Adjusting the strain along [0001] under uniaxial stress to obtain a chosen density for BaPb3 (R-3m)

At which strain along [0001] under uniaxial stress does the density of BaPb3 (R-3m) come to 9.12 g/cm³, within 0.01 g/cm³? This question is answered here with r2SCAN calculations in VASP. Only the settings 0, +0.75, +1.5 and +2.25 % were available for the runs.

At 0 %, the first calculation gives 9.18 g/cm³. It is known that stretching a crystal usually lowers its density. As the current value was too high, this pointed towards +1.5 %, and that run returned 9.12 g/cm³. This meets the target of 9.12 g/cm³ within the tolerance, which brought the search to an end.